The aim is to find, among 11 crystals of space group C2/m, one with a formation energy of 0.3590 eV/atom within 0.0700 eV/atom. Candidates are calculated one after the other with PBE in VASP. Earlier calculations give the mean nearest-neighbour distance for every candidate, as shown in the following table.

```json
[
  {"candidate": "TiWSn6", "mean nearest-neighbour distance (Å)": 2.96},
  {"candidate": "Mn3WO8", "mean nearest-neighbour distance (Å)": 1.92},
  {"candidate": "NiRuSi4", "mean nearest-neighbour distance (Å)": 2.35},
  {"candidate": "ZrW5N6", "mean nearest-neighbour distance (Å)": 2.10},
  {"candidate": "Ti2WSnS8", "mean nearest-neighbour distance (Å)": 2.44},
  {"candidate": "HfCdCu2O4", "mean nearest-neighbour distance (Å)": 1.93},
  {"candidate": "Cu5AuSn6", "mean nearest-neighbour distance (Å)": 2.63},
  {"candidate": "WMoO6", "mean nearest-neighbour distance (Å)": 1.91},
  {"candidate": "NiPd", "mean nearest-neighbour distance (Å)": 2.55},
  {"candidate": "Zr4V4ReW3", "mean nearest-neighbour distance (Å)": 2.78},
  {"candidate": "AgAu5", "mean nearest-neighbour distance (Å)": 2.92}
]
```

For crystals of space group C2/m, earlier results indicate that the formation energy is mostly higher where the mean nearest-neighbour distance is larger. The choice of candidates follows this.

The first candidate is HfCdCu2O4, with a formation energy of −1.7054 eV/atom.

The value is too low, so we turn to AgAu5, whose mean nearest-neighbour distance is larger at 2.92 Å. Its result is −0.0274 eV/atom.

The result falls short of the target. The next candidate therefore has a larger mean nearest-neighbour distance: TiWSn6 (2.96 Å), which gives 0.3503 eV/atom.

This crystal meets the target of 0.3590 eV/atom within the tolerance, and the search stops.